Finding the share of Sb replaced by P at which GaInSb2 (P3m1) reaches a target volume per atom

Which share of Sb replaced by P gives GaInSb2 (P3m1) a volume per atom of 31.645 Å³, allowing 0.400 Å³? The answer comes from calculations with PBEsol, run in VASP. Runs can only be done at 0, 16.7, 50, 83.3 and 100 %. Nothing in between is available.

At 83.3 %, the first calculation yields 23.930 Å³. The first value lies below the target. Which way to move is not yet known, so a second run follows at 100 %, with 22.679 Å³. Wrong direction: the next setting is 50 %, on the opposite side, and it yields 26.684 Å³. The value moved toward the target without reaching it. Going further, to 16.7 %, gives 29.866 Å³. Not far enough yet, so the search moves on to 0 %, which gives 31.569 Å³. This lies within the tolerance, and the search ends.